Target: a transverse strain of −0.081 % (tolerance 0.020 %) for Si (R-3), adjusted through the strain along [0001] under uniaxial stress. Method: PET-OMAD-S, UPET. The computed settings are restricted to -1, -0.5, +0.5 and +1 %.

The search starts at +1 %, with a result of −0.166 %.

The value obtained so far is too low, and a crystal that is stretched in one direction usually shrinks across it. The search therefore moved to +0.5 %, where the result is −0.084 %.

This value lies within the tolerance of the target, and the search stops here.